**Finding the share of Al replaced by Sc that gives a target static permittivity for AlN (zinc blende)**

Question: at what share of Al replaced by Sc does the static permittivity of AlN (zinc blende) reach 9.81, within 0.20? I answered this with PBEsol calculations in VASP. Only 0, 25, 50, 75 and 100 % can be run, and nothing in between.

The initial calculation at 100 % gives 13.20. Result of the first run is too high, and it was taken at the outermost setting. The search therefore continues on the only side left, with 75 %, giving 12.05. Fitting a line through the last two results puts the target near 26 %. I ran the nearest setting, 25 %: 9.95. That is close enough to 9.81 to be within the tolerance, so no further runs are needed.